### Electron affinity among films that contain indium

Which of these 12 films that contain indium reaches an electron affinity of 4.44 eV? A miss of up to 0.02 eV is allowed. We compute the electron affinity of one candidate after another, using PBE in GPAW. The structures were relaxed beforehand with PBEsol. Below is the band gap for each candidate. These values come from earlier calculations.

```
candidate         crystal structure    film  band gap (eV)
In2TlP3(11-20)                 P3m1   6.3 Å          0.672
InCuSe2(110)                  I-42d   6.1 Å          0.703
In3Sb2P(11-20)                 P3m1   4.5 Å          1.387
Al2GaInP4(010)                   Cm   9.8 Å          1.044
GaIn2AsP2(010)                 Imm2   6.1 Å          0.440
LiInO2(001)                I4_1/amd   9.3 Å          1.149
InBP2(11-20)                    R3m   3.6 Å          1.227
AlIn5As6(010)                    Cm  19.2 Å          0.627
AlInP2(010)                  Pmc2_1  20.8 Å          1.443
Al2In3As2P3(010)                 Cm   8.2 Å          1.310
InAlN2(11-20)                   R3m   8.2 Å          0.858
GaIn2P3(100)                  I-4m2   6.1 Å          0.433
```

Among films that contain indium, a larger band gap mostly goes with a smaller electron affinity. We use this to choose the next candidate.

1. Our first choice is Al2In3As2P3(010). The calculation gives 3.86 eV.
2. The value falls short. We choose In2TlP3(11-20) next, since its band gap, 0.672 eV, is smaller. It gives 4.38 eV.
3. The last two results, joined by a straight line, point to a band gap of roughly 0.598 eV. Next: AlIn5As6(010) (0.627 eV), result 4.17 eV.
4. Against the rule of thumb, AlIn5As6(010) takes us further from the target. The band gap is clearly not the only factor. We keep going. A smaller band gap should bring the value up. So we try GaIn2P3(100), at 0.433 eV. The result is 4.67 eV.
5. A straight line through the last two results puts the target at a band gap of about 0.522 eV. Of the candidates left, GaIn2AsP2(010) comes nearest, at 0.440 eV, and it gave 4.44 eV.

That is the crystal we wanted. It took five runs.